Calculations with PBE0 in PySCF are carried out at several values of the strain along [001] under uniaxial stress until the minimum direct gap of InP (zinc blende) lies within 0.01 eV of 2.01 eV. The calculations start from structures relaxed beforehand with PBEsol. Only the settings 0, +0.8, +1.6 and +2.4 % may be used for the runs.

At +1.6 %, the starting point, the result is 1.93 eV. With the value too low and only one run available, the direction is unknown, and a second run at 0 % returns 2.01 eV. That result lies within the tolerance, and the search is complete.